## Finding the share of Ni replaced by Pd that gives Ni3Sb4 (C2/m) a target volume per atom

Search for Ni3Sb4 (C2/m): at what share of Ni replaced by Pd is the volume per atom equal to 18.624 Å³, within 0.100 Å³? Each run is a WC calculation in SIESTA. Runs are available only at 0, 33.3, 66.7 and 100 %.

The first run is at 66.7 %. It gives 20.723 Å³.

This is above the target. To find the direction, a second run is made at 0 %. It gives 18.582 Å³. This meets the target of 18.624 Å³. No further runs.